### Finding a crystal with the right elastic constant C11 among crystals of the CsCl type

The question here is which of 14 crystals of the CsCl type has an elastic constant C11 of 39 GPa, within 9 GPa. We calculate the elastic constant C11 one candidate at a time with PET-OMAD-S in UPET.

From earlier calculations, we already know the volume per atom of each candidate:

| candidate | volume per atom (Å³) |
|---|---|
| BePd | 10.956 |
| YIn | 25.432 |
| AlRu | 13.154 |
| AlRh | 13.095 |
| ScAl | 18.699 |
| NiGe | 12.642 |
| MgPd | 15.536 |
| ScCu | 16.529 |
| LaTl | 29.792 |
| TiRe | 14.654 |
| MgRh | 14.627 |
| CdPd | 16.550 |
| CaPd | 20.841 |
| AlPd | 14.077 |

Among crystals of the CsCl type, earlier results show that a larger volume per atom mostly comes with a lower elastic constant C11. This guides which candidate we try next.

1. Our first choice is MgRh, and we get 180 GPa.
2. The result exceeds the target. The next choice, YIn, has a larger volume per atom of 25.432 Å³ and gives 69 GPa.
3. A straight line through the last two results puts the target at a volume per atom of about 28.352 Å³. Of the crystals left, LaTl comes closest with 29.792 Å³, and it gives 33 GPa.

This is the crystal we were looking for, so the search ends here.